## Search over biaxial strain in the (001) plane for a target minimum optical phonon frequency in NaMgAs (P4/nmm)

This search looks for the biaxial strain in the (001) plane at which NaMgAs (P4/nmm) has a minimum optical phonon frequency of 69 cm⁻¹, within 2 cm⁻¹. Each run uses PBE in GPAW 26.7.0. Runs are available only at -2.4, -1.2, 0, +1.2 and +2.4 %.

The first setting is 0 %. It gives 77 cm⁻¹. This lies above the target. A single run cannot show the trend, so the next run is at +1.2 %. The result is 70 cm⁻¹. This is within the tolerance of the target, so the search stops.